The task is to find a crystal with a band gap of 0.962 eV, within 0.100 eV. There are 15 crystals that contain lead to choose from. We calculate them one by one with HSE06 in VASP. The atomic positions and cells had been relaxed with PBE before these runs.

The table gives the known mean atomic mass of each candidate.

| candidate | structure | mean atomic mass (u) |
|---|---|---|
| Ge4PbTe3Se2 | I4mm | 104 |
| SnPb4Se5 | I4/mmm | 134 |
| PbTiO3 | I4/mcm | 61 |
| BaPbO3 | cubic perovskite | 79 |
| SrZr2PbO6 | Pmm2 | 57 |
| HfTi2Pb3O9 | P4/mmm | 69 |
| PbTiO3 | Amm2 | 61 |
| Si2PbC3 | P3m1 | 50 |
| Pb2SeS | Pmmm | 131 |
| MnHgPb2O4 | P4/mmm | 92 |
| Ba2Sn3PbO9 | P4/mmm | 65 |
| Pb5TeS4 | C2/m | 129 |
| Sr6SnPbO2 | Fm-3m | 88 |
| ZnPb2S3 | P3m1 | 96 |
| Ba2ZrPbO6 | Fm-3m | 67 |

For crystals that contain lead, earlier results link mean atomic mass and band gap. Where the mean atomic mass is higher, the band gap is mostly smaller. This helps us pick candidates.

The search begins with Si2PbC3, which gives 1.282 eV.

This lies above the target. So we move to a higher mean atomic mass. SrZr2PbO6 has 57 u and gives 4.693 eV.

The result for SrZr2PbO6 moved away from the target, against the rule of thumb. So the mean atomic mass is not all that counts. We continue the search. Since we are above the target, we move to a higher mean atomic mass and try Pb2SeS, with a mean atomic mass of 131 u. This gives 0.875 eV.

The result is close enough to 0.962 eV, and the search stops here.